Finding the share of P replaced by As at which InBPN (P3m1) reaches a target lattice parameter a

Calculations with PET-OMat-S in UPET were used to determine the share of P replaced by As at which InBPN (P3m1) attains a lattice parameter a of 3.405 Å, within 0.005 Å. Only the settings 0, 25, 50, 75 and 100 % are accessible in the present set of runs.

At 100 %, the initial calculation yields 3.476 Å. 50 % was tried next, because the first run, made at the end of the range of settings, gave a value that was too high and left candidates on one side only. It gave 3.425 Å. The linear estimate from the last two runs is about 30 %. Choosing the nearest setting, 25 %, gives 3.402 Å. The result agrees with the target of 3.405 Å within the tolerance, so the search stopped here.